We are looking among 14 crystals that contain silicon for one with an effective hole mass of 1.360 mₑ, to within 0.090 mₑ. Each candidate is calculated separately with WC in SIESTA 5.4.2. Before these calculations, all structures had been relaxed with PBEsol. From earlier calculations we already know the minimum direct gap of every candidate. Here they are:

```
candidate	structure	minimum direct gap (eV)
ZrSiO4	I4_1/amd	4.83
Si2CSO	Cc	2.67
SiCO4	P2_1	6.37
Zr2HfSiO8	I-4	4.16
HfSi4C5	R3m	1.33
SiGeO4	I4_1md	2.82
Si4GeC5	R3m	2.61
Si3N4	P6_3/m	4.30
HfSiO4	I4_1/amd	5.59
Mg4SiGeO8	P3m1	3.90
MgSiN2	Pna2_1	4.58
Si2GeSn3N8	Imm2	0.85
Y2SiGeO7	Cm	4.48
SiO2	I-4m2	6.51
```

To pick candidates we lean on earlier results for crystals that contain silicon: those with a larger minimum direct gap mostly have a larger effective hole mass.

1. We begin with HfSi4C5 and obtain 0.725 mₑ.
2. To bring the value up we choose a larger minimum direct gap: Si4GeC5 has 2.61 eV and gives 0.519 mₑ.
3. With Si4GeC5 we went further from the target instead of closer. The minimum direct gap clearly does not decide everything, but we continue. Since we fell short, we look for a larger minimum direct gap. Zr2HfSiO8, at 4.16 eV, gives 2.041 mₑ.
4. A linear estimate from the last two results points to a minimum direct gap of about 3.47 eV. The closest remaining candidate is Mg4SiGeO8, at 3.90 eV. It gives 3.443 mₑ.
5. The value for Mg4SiGeO8 moved the wrong way, which shows that the minimum direct gap is not the whole story. We keep going. To bring the value down we choose a smaller minimum direct gap: Si2CSO has 2.67 eV and gives 1.324 mₑ.

The result lies within the tolerance, so this crystal is the one we wanted.